The target for NaSbBr2Cl2 (Pm) is a band gap of 1.91 eV, within 0.01 eV. The setting to find is the biaxial strain in the (100) plane, and r2SCAN+D4 calculations in VASP 6.6.1 are used for it. The geometries used here had been relaxed with PBE+D3(BJ) first. The choice is limited to 0, +1, +2 and +3 %. Settings in between can't be run.

We start at +1 % and get 1.98 eV.

The value is above the target. To see which way the setting acts, we try +3 % and get 1.83 eV.

A straight line through the last two runs reaches the target at about +1.9 %. The nearest available setting is +2 %, which gives 1.91 eV.

That is within the tolerance, so the search stops here.